The task is to find, among 9 crystals of space group P-43m that contain sulfur, a crystal with a minimum direct gap of 2.02 eV within 0.06 eV. We calculate one candidate after another with LDA, using SIESTA 5.4.2. Earlier calculations supply the mean nearest-neighbour distance for all candidates, and I list them here.

```
candidate  mean nearest-neighbour distance (Å)
TaCu3S4                                  2.307
NbCu3S4                                  2.313
Zn4SeS3                                  2.333
Zn3CdS4                                  2.341
TaAu3S4                                  2.396
Li3TaS4                                  2.339
Zr3HfS8                                  2.508
Tl4SnS4                                  2.723
ZnCd3S4                                  2.374
```

Earlier results for crystals of space group P-43m that contain sulfur show that those with a larger mean nearest-neighbour distance mostly have a smaller minimum direct gap. I use this to guide the choice.

We begin the search with Zr3HfS8. Its minimum direct gap comes out as 0.72 eV. Because the result is too low, we move to a smaller mean nearest-neighbour distance and choose TaCu3S4 (2.307 Å). Its result is 2.39 eV. We fit a straight line to the last two results and obtain a mean nearest-neighbour distance of about 2.352 Å for the target. The closest remaining candidate, Zn3CdS4 with 2.341 Å, gives 1.93 eV. A straight line through the last two results places the target at a mean nearest-neighbour distance of about 2.334 Å. Of the remaining candidates, Zn4SeS3 comes closest (2.333 Å), and it gives 2.01 eV. The search stops here, after four runs, because this crystal meets the target closely enough.